Out of 11 films with (11-20) faces, which one has an ionisation energy of 5.168 eV, within 0.060 eV? We calculate ionisation energy one candidate at a time with rSCAN in GPAW 26.7.0. The atomic positions and cells were relaxed with PBEsol first.

Here is the band gap of each candidate, from earlier calculations:

```
candidate             crystal structure                    film  band gap (eV)
AlWN2(11-20)                       P3m1                   5.9 Å           0.45
VInC2(11-20)                        R3m                  10.2 Å           0.42
GaInP2(11-20)                       R3m                   8.0 Å           1.58
GaAlN2(11-20)                      R-3m                   8.8 Å           0.74
BeGeAs2(11-20)                     P3m1                   9.5 Å           0.61
Zn5Si5Te2C5S3(11-20)                  –  8 Å, Te at the surface           0.81
In2SbAs(11-20)                     P3m1                   8.9 Å           1.25
GaP(11-20)                     wurtzite                   9.6 Å           1.88
CuH(11-20)                     wurtzite                   8.5 Å           0.96
AlGa2AsP2(11-20)                   P3m1                   5.9 Å           0.57
CdSnAs2(11-20)                     R-3m                   4.0 Å           1.35
```

Earlier results for films with (11-20) faces show that those with a larger band gap mostly have a higher ionisation energy. We can use that to guide the choice.

1. Starting with Zn5Si5Te2C5S3(11-20), the result is 4.695 eV.
2. This is too low. A crystal with a larger band gap is next. This is In2SbAs(11-20), with a band gap of 1.25 eV. It gives 5.175 eV.

So this is the crystal we were looking for.